Screening crystals of space group C2/m for one particular volume per atom

Here are 10 crystals of space group C2/m. We want one whose volume per atom comes to 9.615 Å³, within 0.500 Å³. Candidates are calculated one after another with PBEsol in VASP 6.6.1.

The mean atomic mass of each candidate is known in advance, as the table shows:

```
candidate,mean atomic mass (u)
Li2CoNiO4,24.44
BaLa2Cl8,63.52
Sr3PbF8,51.84
ZrTiZn2O6,36.58
ZrTi7N8,33.65
Al2Ga2SnO8,33.85
NbCuSe3,78.67
In2WMoAs2,109.88
ZrHfMo4N6,61.46
In3Cu5O4,60.52
```

Past calculations on crystals of space group C2/m point to a trend. A higher mean atomic mass mostly comes with a larger volume per atom. This guides the choice of candidates.

First up is NbCuSe3, with a result of 22.216 Å³. The result is too high. The next pick is Li2CoNiO4, with a lower mean atomic mass of 24.44 u. It returns 8.090 Å³. Following a straight line through the last two points leads to a mean atomic mass of about 30.29 u. Among the remaining crystals, ZrTi7N8 is closest, at 33.65 u. It yields 9.648 Å³. That makes this crystal the answer. It took three runs to find it.